The question here was which of the 11 crystals of space group Imm2 that contain nitrogen reaches a Young's modulus of 356.29 GPa to within 20.00 GPa. I used GFN1-xTB in tblite and calculated the candidates one after the other.

I started from earlier calculations of the mean nearest-neighbour distance, which I collected for all candidates in this table:

| candidate | mean nearest-neighbour distance (Å) |
|---|---|
| In5AsP3N | 2.496 |
| B5As3N2 | 1.755 |
| B7As2P3N2 | 1.873 |
| B5P3N2 | 1.726 |
| Al5AsP3N | 2.299 |
| Ga5As4N | 2.323 |
| In7P6N | 2.490 |
| B5As2N3 | 1.655 |
| B3PN2 | 1.647 |
| B3P2N | 1.732 |
| Al7As2P3N2 | 2.252 |

I chose the next candidate based on earlier results for crystals of space group Imm2 that contain nitrogen, where a larger mean nearest-neighbour distance usually comes with a lower Young's modulus.

1. I began the search with B5P3N2 and obtained 427.67 GPa.
2. The value was too high. I therefore picked B7As2P3N2, with a larger mean nearest-neighbour distance of 1.873 Å, and got 330.59 GPa.
3. A linear estimate from the last two results pointed to a mean nearest-neighbour distance of about 1.834 Å. I picked B5As3N2, with 1.755 Å, as the closest remaining crystal and obtained 362.70 GPa.

I took this crystal as the answer, having made three runs.